**Finding the shear strain between [0001] and [1-100] that gives ScInN2 (R-3m) a chosen band gap**

The question was at which shear strain between [0001] and [1-100] the band gap of ScInN2 (R-3m) reached 1.78 eV, within 0.01 eV. We answered it with PBEsol calculations in Quantum ESPRESSO. Runs were possible only at 0, +1.8, +3.6 and +5.4 %.

We started at 0 %. The result was 1.83 eV.

The first run sat at the edge of the available settings, and its value came out too high. That left one side to search. +1.8 % came next and gave 1.78 eV. This lay within the tolerance of the target, so we stopped.